Here, PBE calculations in GPAW locate the strain along [11-20] under uniaxial stress that gives Ge (P6_3/mmc) a volume per atom of 24.245 Å³ to within 0.020 Å³. Only the settings 0, +1, +2 and +3 % are available for this search.

A first run at +1 % returns 24.097 Å³. The current value is too low. It is known that stretching a crystal usually gives it more volume. This points the search to +3 %, and the run there gives 24.405 Å³.

The last two runs, joined by a straight line, point to about +2.0 %. The search takes +2 %, the nearest available, and obtains 24.253 Å³. This result is close enough to 24.245 Å³, and the search ends after three runs.